Which pressure gives Bi2AsSeCl (I-4m2) the lattice parameter c we want?

At which pressure does the lattice parameter c of Bi2AsSeCl (I-4m2) reach 13.181 Å, within 0.007 Å? We answer this with r2SCAN calculations in VASP. Keep in mind that runs exist for 0, 0.5, 1 and 2 GPa only.

At 1 GPa, the first calculation gives 13.147 Å.

At this point the result is too low, and pressure usually shortens the lattice parameters. The search therefore continues with 0.5 GPa, which yields 13.181 Å.

That is close enough to the target of 13.181 Å, and we stop after two runs.